Search for a target band gap among crystals of space group P-43m

This record addresses the following question: which of 11 crystals of space group P-43m has a band gap of 1.39 eV, within 0.09 eV? The band gap is calculated for one candidate at a time with rev-vdW-DF2 in CP2K 2026.2. Values of volume per atom from earlier calculations are available for all candidates and are shown here.

| candidate | volume per atom (Å³) |
|---|---|
| Zn4Se3S | 22.574 |
| Zn3CdTe4 | 31.206 |
| InB3N4 | 8.206 |
| In4Sb3N | 30.403 |
| GaIn3Sb4 | 34.960 |
| Cd4Se3S | 28.688 |
| Ti3SiGe4 | 24.622 |
| Ga3InSb4 | 31.758 |
| Mg4Se3S | 26.264 |
| Ti4PdPt3Ge4 | 17.794 |
| Hg4Se3S | 29.683 |

The search draws on a tendency seen in earlier results for crystals of space group P-43m, where those with a larger volume per atom mostly have a smaller band gap.

1. The search starts with GaIn3Sb4, which gives 0.00 eV.
2. Since the result is below target, Mg4Se3S is chosen for its smaller volume per atom of 26.264 Å³. It gives 2.35 eV.
3. A linear estimate from the last two results places the target near a volume per atom of 29.816 Å³. The closest remaining candidate is Hg4Se3S, at 29.683 Å³, which yields 0.00 eV.
4. The straight line through the two most recent results reaches the target at a volume per atom of about 27.661 Å³. Cd4Se3S, whose volume per atom of 28.688 Å³ is nearest, yields 0.47 eV.

After four runs, the search is complete and has not found the wanted crystal. The interval from 26.264 Å³ to 28.688 Å³ is where its volume per atom is expected to lie, judging by the results so far and the search rule, yet no remaining candidate falls inside it. The value closest to the aim of 1.39 eV was 0.47 eV, obtained for Cd4Se3S.